Using PBEsol in SIESTA 5.4.2, we search for the strain along [010] under uniaxial stress that gives TiSi (Cmmm) a Fermi velocity of 4.504 ×10⁵ m/s, within a tolerance of 0.008 ×10⁵ m/s. In this set of calculations, runs are possible at -1, 0, +1 and +2 % and nowhere in between.

At 0 %, the first result is 4.617 ×10⁵ m/s. This lies above the target. To see which way the value moves, we run at −1 % as well and get 4.659 ×10⁵ m/s. The last two runs, joined by a straight line, point to roughly +2.7 %. We take +2 %, the nearest option, which gives 4.500 ×10⁵ m/s. This lands close enough to 4.504 ×10⁵ m/s, and we stop.